In this example we wanted to know at which share of Si replaced by Al the lattice parameter c of ZrTi3Si4 (Pm) reached 6.616 Å, within 0.001 Å. We answered this with PET-OMAD-S calculations in UPET. We restricted ourselves to 0, 3.12, 6.25 and 12.5 %, because no calculations could be carried out at any other setting.

Our first run was at 0 %. It gave 6.610 Å.

We had started at one end of the range, and the result there was already too low. Because no setting lay further out on that side, the search could only continue in the other direction. The next run used 3.12 % and returned 6.616 Å.

The value lay within the tolerance, and the search was complete after two runs.